Setting the Fermi velocity of Al2NiRu (P4/mmm) by varying the biaxial strain in the (110) plane

The task is to find the biaxial strain in the (110) plane at which Al2NiRu (P4/mmm) has a Fermi velocity of 5.448 ×10⁵ m/s, to within 0.020 ×10⁵ m/s. Each run uses LAK in VASP. All calculations start from structures that had been relaxed with PBEsol. Runs can only be done at -1, 0, +1 and +2 %. Nothing in between is available.

A first run at 0 % gives a value of 5.502 ×10⁵ m/s. Too high so far, and one run alone gives no direction. At +1 %, the second run yields 5.416 ×10⁵ m/s. Settings 0 % and +1 % are neighbours, and their results enclose 5.448 ×10⁵ m/s. Both miss the tolerance. The best available choice is +1 %, giving 5.416 ×10⁵ m/s, while a straight line between the two results crosses the target at about +0.6 %.